The target is a minimum direct gap of 1.838 eV for Na2O (antifluorite), to within 0.009 eV. The setting varied is biaxial strain in the (110) plane, and each run uses PBEsol in VASP. Runs exist for 0, +0.8, +1.6 and +2.4 % only.

At 0 %, the starting point, the result is 1.951 eV. Too high a value at the very first setting, which lies at one end of the range, leaves settings on one side only. Of these, +0.8 % is tried next and gives 1.893 eV. The last two runs, joined by a straight line, point to roughly +1.56 %. +1.6 % is the closest setting available and yields 1.833 eV. That result meets the target of 1.838 eV within the tolerance, so no further runs are needed.